The minimum direct gap of crystals that contain molybdenum: a screening study

Which of 10 crystals that contain molybdenum has a minimum direct gap of 0.7 eV, within 0.1 eV? The minimum direct gap is calculated with mBJ in VASP, one candidate at a time. The geometries used here had been relaxed with r2SCAN. The candidates and their known mean atomic mass are as follows.

```
candidate	structure	mean atomic mass (u)
W3MoO12	Cm	52.5
Nb2MoO8	Cmm2	37.3
Re2MoSe4	P1	112.0
SrMoSe4	I4_1/a	83.2
SrMoS4	I4_1/a	52.0
WMoO6	Imma	47.0
WMoO6	P2_1	47.0
MgZnMo2O8	P2	34.1
V2MoO8	Cmm2	29.6
SrMoO4	I4_1/a	41.3
```

In earlier results for crystals that contain molybdenum, the minimum direct gap is mostly smaller when the mean atomic mass is higher. This relation is used to select the next candidate. The first candidate is Nb2MoO8, with a calculated minimum direct gap of 2.3 eV. Too high. Moving to a higher mean atomic mass, the next candidate is SrMoSe4 (83.2 u), with a result of 0.7 eV. This crystal therefore meets the criterion, and the search stops after two runs.